Screening crystals of space group R3m for a target maximum zone-centre phonon frequency without LO shift

Which of 11 crystals of space group R3m has a maximum zone-centre phonon frequency without LO shift of 223.0 cm⁻¹, within 20.0 cm⁻¹? We calculated the maximum zone-centre phonon frequency without LO shift with PET-OMAD-S+D3(BJ) in UPET, one candidate at a time. The following table gives the bulk modulus of the candidates, taken from earlier calculations.

| candidate | bulk modulus (GPa) |
|---|---|
| Zn2NCl | 58.4 |
| HfSiC2 | 171.8 |
| As2Te2S | 58.6 |
| WPBr | 69.1 |
| Al7Sb2As5 | 65.6 |
| Si4GeC5 | 212.7 |
| Al2GaIn2As5 | 64.8 |
| In7Sb2As5 | 54.8 |
| Zn5Te2Se2S | 63.0 |
| Ga7Sb2As5 | 63.7 |
| Y2ScGaN4 | 187.9 |

Earlier results for crystals of space group R3m show that those with a higher bulk modulus mostly have a higher maximum zone-centre phonon frequency without LO shift. This trend was used to guide the choice among the candidates. The calculation for Y2ScGaN4, taken first, gives 639.5 cm⁻¹. With the value above the target, the search moved to WPBr, a crystal with a lower bulk modulus (69.1 GPa), which gives 398.4 cm⁻¹. As the result exceeds the target, we turned to a crystal with a lower bulk modulus, namely In7Sb2As5 (54.8 GPa), which yields 225.7 cm⁻¹. This agrees with the target of 223.0 cm⁻¹ within the tolerance, so this crystal is the one sought, identified after three runs.